Out of 12 crystals that contain niobium, the search looks for one with a Fermi velocity of 8.1 ×10⁵ m/s ± 0.1 ×10⁵ m/s. Each candidate is calculated in turn with PBE+D3(BJ) in GPAW 26.7.0.

Each candidate's volume per atom has already been calculated. The values are given in the table below.

```
candidate,structure,volume per atom (Å³)
NbBiCl,P3m1,22.6
NbSbCl,P3m1,21.5
NbBiBr,P3m1,24.2
NbAs2,I4/mmm,16.2
NbS2,R-3m,18.9
NbPI,P3m1,22.0
NbS2,CdI2 type,18.2
NbAsBr,P3m1,21.1
NbTe2,R3m,25.0
NbTeSe,R3m,23.1
NbAsI,P3m1,23.0
NbPCl,P3m1,18.8
```

The search draws on a tendency seen in earlier results for crystals that contain niobium, where those with a larger volume per atom mostly have a lower Fermi velocity. The first candidate is NbS2 (CdI2 type), with a Fermi velocity of 4.8 ×10⁵ m/s. Since the result is below target, NbAs2 is chosen for its smaller volume per atom of 16.2 Å³. It gives 8.1 ×10⁵ m/s. As the result falls within the tolerance, this crystal is the one the search was for.